The task is to find the share of F replaced by Cl at which BaF2 (Pnma) has a band gap of 5.406 eV, within 0.070 eV. Each trial is an RPBE+D3 calculation in VASP. Before these calculations were made, each structure was relaxed using PBEsol. It should be borne in mind that the computations are limited to 0, 37.5, 62.5, 75 and 100 %.

A first calculation at 37.5 % yields 5.971 eV. Since the result is too high and its trend is not yet known, a second calculation is carried out at 0 %, giving 7.332 eV.

Drawing a straight line through the two most recent results, we expect the target near 53 %. We therefore run at 62.5 %, the closest setting to hand, and obtain 5.430 eV. The value is now close enough to 5.406 eV, and no further runs are needed.

The table that follows lists each run in turn, in the order in which it was made.

| share replaced (%) | band gap (eV) |
|---|---|
| 37.5 | 5.971 |
| 0 | 7.332 |
| 62.5 | 5.430 |